The question is which of 16 crystals of space group P2/m has a formation energy of -1.3846 eV/atom, within 0.0500 eV/atom. The formation energy is calculated with rev-vdW-DF2 in VASP, one candidate at a time.

For all candidates, the mean atomic mass is known beforehand:

```
candidate   mean atomic mass (u)
NbFeTe2Se2                 93.65
HfPdTe4                   132.55
PtSnSe2S2                  89.31
WPbSe4                    117.82
Ti2VMoSe8                  72.87
Zr2TeSeS2                  75.52
MgZnBr4                    68.22
VCrTe4                    102.22
CrPtTe4                   126.25
HfMoTe2Se2                114.60
TaPtTe2S2                 115.89
HfTaSe2S2                  96.92
TiPtSe4                    93.14
TaPtTe4                   147.74
CdPbCl4                    76.90
Mn2TeSeS2                  63.43
```

To pick the next candidate, it helps that earlier results for crystals of space group P2/m show the formation energy mostly rising with the mean atomic mass: a higher mean atomic mass tends to mean a higher formation energy.

1. Starting with VCrTe4, the result is -0.2120 eV/atom.
2. Too high. Moving to a lower mean atomic mass, the next candidate is MgZnBr4 at 68.22 u, giving -1.4127 eV/atom.

This crystal matches -1.3846 eV/atom within tolerance, which ends the search.